Which of 16 yttrium-doped crystals has a change in volume per atom of 2.3 %, within 0.1 %? The change in volume per atom is calculated with PET-OMat-S in UPET, one candidate at a time. Distance to the site's neighbours for each candidate, from earlier calculations:

```
candidate   crystal structure                                                              defect  mean distance to neighbours (Å)
LaTiNO2            I2_12_12_1                                           Y-doped, cell of 30 atoms                           2.3590
Bi2SeO2                I4/mmm                                           Y-doped, cell of 25 atoms                           2.2787
CeCo2Si2               I4/mmm                                           Y-doped, cell of 25 atoms                           3.0895
Sc2O3                    C2/m                                           Y-doped, cell of 45 atoms                           2.2707
LuF3                    P-3m1                                           Y-doped, cell of 36 atoms                           2.2838
La5Sb3               P6_3/mcm                                           Y-doped, cell of 32 atoms                           3.3368
LiZrAlPd                F-43m                                           Y-doped, cell of 32 atoms                           2.8247
HfNbC2                   Pmmm  Y-doped, +0.8% biaxial strain in the (100) plane, cell of 32 atoms                           2.3578
ScS                 rock salt                                           Y-doped, cell of 54 atoms                           2.6997
MgZn3Cd2O6                 R3                                           Y-doped, cell of 24 atoms                           2.1771
MgZn3O4                  P3m1                                           Y-doped, cell of 32 atoms                           2.1360
BaCaSi4                  P2/m                                           Y-doped, cell of 24 atoms                           3.0666
ZrO2                 P4_2/nmc                                           Y-doped, cell of 24 atoms                           2.2807
ZrC                 rock salt                                           Y-doped, cell of 32 atoms                           2.4263
ZrTiO4                  I-4m2                                           Y-doped, cell of 30 atoms                           2.2206
ScAlO3                   Pnma                                           Y-doped, cell of 40 atoms                           2.3656
```

For yttrium-doped crystals, earlier results link a larger distance to the site's neighbours mostly to a smaller change in volume per atom. The next candidate is picked accordingly.

First: Y-doped BaCaSi4, giving −3.5 %. Below the target, so a smaller distance to the site's neighbours is needed: Y-doped MgZn3O4, at 2.1360 Å, gives 3.5 %. A straight line through the last two results puts the target at a distance to the site's neighbours of about 2.2955 Å. Nearest among those left is Y-doped LuF3 (2.2838 Å), which gives 0.9 %. Linear estimate from the last two results: distance to the site's neighbours about 2.2042 Å. Closest remaining: Y-doped ZrTiO4 at 2.2206 Å, result 2.3 %. This is the crystal sought. The search took four runs.